The question here is at which share of S replaced by Se the density of Mg2TeS (P-6m2) reaches 4.435 g/cm³, within 0.030 g/cm³. I answer it with calculations using PBE in VASP 6.6.1. Runs are possible only at the following settings: 0, 33.3, 66.7 and 100 %.

The run at 66.7 % comes out at 4.272 g/cm³.

That is too low. With one run it is not yet clear which way to go, so a second run is made at 0 %. It gives 3.885 g/cm³.

A linear estimate from the last two points puts the target near 95 %. I run at 100 %, the closest setting, and get 4.452 g/cm³.

The result is within the tolerance, so no further runs are needed. The search took three runs in total.